**Target Fermi velocity among crystals that contain gallium**

Which of 10 crystals that contain gallium has a Fermi velocity of 7.77 ×10⁵ m/s, to within 0.40 ×10⁵ m/s? Calculations with r2SCAN in GPAW 26.7.0, one candidate at a time, answer this. Before these calculations, all structures had been relaxed using LDA.

We already have the mean atomic mass for all the candidates. It is given in the table below.

```
candidate    structure  mean atomic mass (u)
GaSi       zinc blende                    49
GaSi             I-4m2                    49
GaSi         CsCl type                    49
GaP          NiAs type                    50
GaSi         rock salt                    49
Ga2CoRu         P4/mmm                    75
GaSbN2           P-4m2                    55
TiNbGa2           Pmmm                    70
GaSi         NiAs type                    49
GaCuSe2         P4/mmm                    73
```

Earlier results for crystals that contain gallium show that those with a higher mean atomic mass mostly have a lower Fermi velocity, which guides the choice.

A first calculation, for GaSi (NiAs type), yields a Fermi velocity of 12.74 ×10⁵ m/s. This is above the target, so we move to a crystal with a higher mean atomic mass, namely GaSbN2 (55 u), which gives 4.42 ×10⁵ m/s. The last two results, taken on a straight line, reach the target at a mean atomic mass of approximately 53 u. The candidate closest to this value is GaP (50 u), for which the result is 7.53 ×10⁵ m/s. That makes this the crystal we were after, and the search is complete.